In this exercise we search among 9 crystals that contain boron for one whose bulk modulus is 152.2 GPa within 6.0 GPa. Each candidate is calculated in turn with PET-OMat-S in UPET 0.3.1.

Earlier calculations give the formation energy of each candidate, as listed in the table below.

| candidate | formation energy (eV/atom) |
|---|---|
| MnFe3B2 (Fmm2) | -0.3118 |
| GaB2PN2 (I-4m2) | -0.3177 |
| NdCoB2 (Pmn2_1) | -0.2185 |
| MnFeB (P4/mbm) | -0.3399 |
| Ta5NbB4 (P4/m) | -0.6568 |
| In2BSb2As (I-4m2) | 0.1818 |
| In3BAs4 (Pm) | 0.0133 |
| Ga3InBSb5 (R3m) | 0.0967 |
| AlGa2B2P5 (R3m) | -0.2224 |

For crystals that contain boron, earlier results indicate that formation energy and bulk modulus mostly run against each other. A higher formation energy tends to mean a smaller value of bulk modulus, and we let this steer the search.

1. The first candidate is GaB2PN2, and its bulk modulus comes out as 192.1 GPa.
2. The value lies above the target, so the next candidate should have a higher formation energy. We take NdCoB2, with -0.2185 eV/atom, and obtain 122.0 GPa.
3. The straight line through the two latest results meets the target at a formation energy of about -0.2612 eV/atom. Among the remaining crystals AlGa2B2P5, with -0.2224 eV/atom, is closest, and its result is 98.6 GPa.
4. With AlGa2B2P5 the value moved the wrong way, which shows that the formation energy is not the only thing that matters. We carry on. We are below the target and therefore move to a lower formation energy. For MnFe3B2, at -0.3118 eV/atom, we find 155.4 GPa.

The result meets the condition, so this is the crystal sought, found after four runs.